The aim is to find the pressure at which CdF2 (fluorite) has a volume per atom of 12.67 Å³, to within 0.02 Å³. Calculations were carried out with PET-MAD-S 1.6 in UPET. The setting may take the values 0, 1.5, 3 and 4.5 GPa and no others.

The first run, at 0 GPa, gives 13.00 Å³. So far the value is too high. It is known that pressure lowers the volume per atom. The search therefore continues with 1.5 GPa, and the result is 12.83 Å³. A linear estimate from the last two results places the target near 2.9 GPa, so the next run is made at 3 GPa, yielding 12.67 Å³. This agrees with the target of 12.67 Å³ within the tolerance, and the search ends after three runs.